Which of the 10 single layers reaches an effective electron mass of 0.089 mₑ, within 0.020 mₑ? We answer this by calculating candidates one at a time with PBE in VASP 6.6.1. The table below lists the band gap of each candidate, taken from earlier calculations.

```json
[
  {"candidate": "GaGeTe", "band gap (eV)": 0.73},
  {"candidate": "Mg2GeSe6S", "band gap (eV)": 1.48},
  {"candidate": "Mo2Te2SeS", "band gap (eV)": 1.16},
  {"candidate": "ZnCdF4", "band gap (eV)": 3.88},
  {"candidate": "SnSb2Te2Se2", "band gap (eV)": 0.33},
  {"candidate": "ZnSnBr6", "band gap (eV)": 1.97},
  {"candidate": "GaAgBr4", "band gap (eV)": 1.44},
  {"candidate": "Al2NCl", "band gap (eV)": 2.49},
  {"candidate": "Bi3Sb3Se8S", "band gap (eV)": 0.63},
  {"candidate": "YInS2Cl2", "band gap (eV)": 2.93}
]
```

For single layers, previous results suggest that the band gap and the effective electron mass tend to rise together: a larger band gap mostly means a larger effective electron mass. The search makes use of this.

For the first candidate, YInS2Cl2, the result is 0.576 mₑ. The target lies lower, so we went to a crystal with a smaller band gap: Mo2Te2SeS, at 1.16 eV, which gives 0.700 mₑ. Against the rule of thumb, Mo2Te2SeS takes us further from the target. Clearly the band gap is not the only factor. Since the value is too high, we picked SnSb2Te2Se2, which has a smaller band gap of 0.33 eV. The result is 0.103 mₑ. With this value inside the tolerance, the search is complete and this crystal is the answer.